This section records a search for the strain along [100] under uniaxial stress that brings the volume per atom of LaYAl2O6 (I-42m) to 10.754 Å³, with a tolerance of 0.009 Å³. All runs use SevenNet-0 in SevenNet 0.13.0. Calculations are available only at the following settings: -1.6, -0.8, 0, +0.8 and +1.6 %.

The first setting tried is -1.6 %, and the value there is 10.667 Å³.
The next run uses -0.8 % and gives 10.709 Å³. This choice follows from the value so far being too low, since stretching a crystal usually gives it more volume.
On a straight line through the two latest runs, the target falls at about +0.06 %. At 0 %, the nearest setting, the value is 10.751 Å³.
This is within the tolerance, and the search ends after three runs.